### Tuning the lattice parameter a of ThP (CsCl type) by share of P replaced by As

At which share of P replaced by As does the lattice parameter a of ThP (CsCl type) reach 3.5969 Å, within 0.0040 Å? This is determined by calculations with PET-MAD-S 1.6 in UPET 0.3.1. Only the settings 0, 25, 50, 75 and 100 % are available for calculation.

A first run at 75 % gives 3.6182 Å. Above target. To learn the direction, 25 % is tried next: 3.5801 Å. A straight line through the last two runs reaches the target at about 47 %. The nearest available setting, 50 %, gives 3.5989 Å. This falls within the tolerance, so no further settings were tried.